## Elastic constant C11 screening of crystals of space group R3m against a target value

This section searches 14 crystals of space group R3m for one with an elastic constant C11 of 390.39 GPa within 10.00 GPa. Each candidate's elastic constant C11 is calculated in turn with PET-OMat-S, using UPET. The mean nearest-neighbour distance of each candidate is known from earlier calculations and is listed below.

\begin{tabular}{lr}
\hline
candidate & mean nearest-neighbour distance (Å) \\
\hline
Nb3CN & 2.194 \\
CdSnSbP & 2.621 \\
YGaN2 & 2.056 \\
CaFe4HgO8 & 2.019 \\
ZrVWC2 & 2.144 \\
Al3Ga4N7 & 1.927 \\
HfTi4C2N3 & 2.162 \\
VCrSiC & 2.132 \\
Al3Ga2AsP4 & 2.391 \\
Ta2AlC & 2.353 \\
YSc3GaN5 & 2.262 \\
Si4Ge5Sn & 2.442 \\
CrCdTeSe & 2.641 \\
SiGe4SnN8 & 1.917 \\
\hline
\end{tabular}

Earlier results for crystals of space group R3m show that those with a larger mean nearest-neighbour distance mostly have a lower elastic constant C11, and this guides the choice of candidates.

Starting with HfTi4C2N3 gives an elastic constant C11 of 467.72 GPa. The result lies above the target. The next choice, YSc3GaN5, has a larger mean nearest-neighbour distance of 2.262 Å and gives 346.56 GPa. A straight line through the two most recent results gives an estimated mean nearest-neighbour distance of 2.226 Å for the target. Nb3CN, whose mean nearest-neighbour distance of 2.194 Å is the nearest available, gives 394.43 GPa. This is the crystal that was sought, and the search ends here.